Suppose we want a crystal with an electron affinity of 5.6 eV, give or take 0.1 eV, among 8 single layers that contain bromine. We calculate the electron affinity of the candidates one by one with r2SCAN+rVV10, using VASP 6.6.1. The following table gives, for each candidate, the mean nearest-neighbour distance found in earlier calculations.

<table>
<tr><th>candidate</th><th>mean nearest-neighbour distance (Å)</th></tr>
<tr><td>CrCoS2Br2</td><td>2.338</td></tr>
<tr><td>CdBr2</td><td>2.788</td></tr>
<tr><td>PbBr2</td><td>3.035</td></tr>
<tr><td>TiBr2</td><td>2.596</td></tr>
<tr><td>Bi2BrClO2</td><td>2.584</td></tr>
<tr><td>NiBr2</td><td>2.538</td></tr>
<tr><td>CrBr3</td><td>2.504</td></tr>
<tr><td>CrSBr</td><td>2.428</td></tr>
</table>

Our choice was guided by earlier results for single layers that contain bromine, which show that those with a larger mean nearest-neighbour distance mostly have a smaller electron affinity.

1. The calculation for TiBr2, the first candidate, gives 4.3 eV.
2. The result is below the target. Following the rule of thumb, we turn to a smaller mean nearest-neighbour distance and try CrCoS2Br2 (2.338 Å), which gives 5.7 eV.

This crystal fulfils the target of 5.6 eV. It is the one we were looking for, found after two runs.